## Matching a set effective hole mass within crystals of space group Imm2

Using PBEsol in VASP, the effective hole mass is calculated candidate by candidate until one of the 12 crystals of space group Imm2 comes within 0.05 mₑ of 1.17 mₑ. Each candidate's band gap comes from earlier calculations and is shown in the following table.

```
candidate     band gap (eV)
Hf3Sn3N8                1.1
AlIn2SbP2               0.3
Hf2SiSnO8               2.5
SrSc2HfO6               3.8
Y2Sc2Ga2InN7            1.1
Mg3Zn4O7                1.5
AlIn2AsP2               1.0
AlGa4As5                0.6
Mg3Pb2SeS4              0.9
SiGeSnPbO8              0.5
Al2GaIn2Sb5             0.3
Si3SnO8                 3.3
```

For crystals of space group Imm2, earlier results suggest that the effective hole mass is mostly larger where the band gap is larger. Candidates are chosen with this in mind.

The search begins with Y2Sc2Ga2InN7, which gives 0.45 mₑ. The result falls short of the target. Moving to a larger band gap, the next candidate is Si3SnO8 (3.3 eV), which gives 1.34 mₑ. A linear estimate from the last two results gives a band gap of about 2.9 eV. With 2.5 eV, Hf2SiSnO8 is the closest of the remaining crystals, and it yields 1.67 mₑ. Contrary to the rule of thumb, Hf2SiSnO8 took the value further from the target. Clearly band gap does not decide everything, and the search continues. Since the value is above the target, a candidate with a smaller band gap is chosen: Mg3Zn4O7, at 1.5 eV. Its result is 1.18 mₑ. This is the crystal that was looked for, so the search ends here.